For CsKGe2Cl6 (P4/mmm), I look for the pressure at which the mean nearest-neighbour distance comes to 2.717 Å, within 0.006 Å, using PBEsol in GPAW. Keep in mind that the setup allows 0, 1.5, 3 and 6 GPa and nothing else.

I start at 0 GPa and get 2.788 Å. So far the value comes out too high. I choose 3 GPa next because pressure usually brings the atoms closer together, and it gives 2.714 Å. That result is close enough to 2.717 Å, and the search ends after two runs. By interpolation between the runs, the value would be exactly 2.717 Å at about 2.88 GPa.